Screening films with (10-10) faces for a target surface energy

Among 15 films with (10-10) faces, we seek one whose surface energy equals 2.0 J/m² within 0.1 J/m², evaluating the candidates one after another with PET-OMat-S in UPET. Values of the mean nearest-neighbour distance from earlier calculations are available for all candidates and appear in the table that follows.

| candidate | crystal structure | film | mean nearest-neighbour distance (Å) |
|---|---|---|---|
| Pb6SeS5(10-10) | P-3m1 | 7.3 Å | 2.749 |
| CoNi(10-10) | R-3m | 5.6 Å | 2.414 |
| Hf2TiCN2(10-10) | P-3m1 | 5.5 Å | 2.038 |
| TaW2N3(10-10) | P-62m | 4.3 Å | 2.097 |
| PtTe(10-10) | NiAs type | 18.3 Å | 2.805 |
| ZrS(10-10) | NiAs type | 11.6 Å | 2.591 |
| Mg2Zn3CdO6(10-10) | P31m | 9.9 Å | 1.968 |
| MgCd2O3(10-10) | P-3m1 | 8.4 Å | 2.137 |
| NbN(10-10) | NiAs type | 5.2 Å | 2.134 |
| TaMoN2(10-10) | P-3m1 | 5.0 Å | 2.115 |
| Zn2SeS(10-10) | P6_3mc | 16.8 Å | 2.357 |
| NiPd(10-10) | R-3m | 5.4 Å | 2.506 |
| NiCu(10-10) | R-3m | 5.0 Å | 2.431 |
| ZnCo(10-10) | NiAs type | 4.5 Å | 2.390 |
| AlGa(10-10) | R-3m | 10.0 Å | 2.741 |

Since earlier results for films with (10-10) faces show a larger mean nearest-neighbour distance mostly accompanying a lower surface energy, the search among them relied on this tendency. The search starts with Pb6SeS5(10-10), for which the surface energy is 0.3 J/m². To raise the result, we choose a crystal with a smaller mean nearest-neighbour distance, NbN(10-10) at 2.134 Å, which gives 1.6 J/m². This is too low, so a crystal with a smaller mean nearest-neighbour distance comes next: Hf2TiCN2(10-10), whose mean nearest-neighbour distance is 2.038 Å. It gives 2.6 J/m². A linear estimate from the last two results places the target near a mean nearest-neighbour distance of 2.096 Å, so we take TaW2N3(10-10), the closest remaining candidate at 2.097 Å, which yields 2.0 J/m². This crystal therefore meets the target of 2.0 J/m², which completes the search after four runs.